The question is at which pressure the lattice parameter a of TaMoTe2S2 (P3m1) reaches 3.393 Å, within 0.002 Å. I answered it with rev-vdW-DF2 calculations in VASP. Only 0, 1, 2 and 3 GPa are available as settings for the runs, so intermediate values can't be checked directly.

The first setting tried is 0 GPa, which gives 3.425 Å. The value so far is too high. Since pressure usually shortens the lattice parameters, the next setting to try is 2 GPa, which gave 3.398 Å. Still not there, though the change went the right way. The next run, at 3 GPa, gives 3.386 Å. So the search ends without a match. The results for 2 GPa and 3 GPa bracket 3.393 Å, but both are outside the tolerance. The nearest is 2 GPa at 3.398 Å, and a linear interpolation suggests the target would be reached at about 2.4 GPa.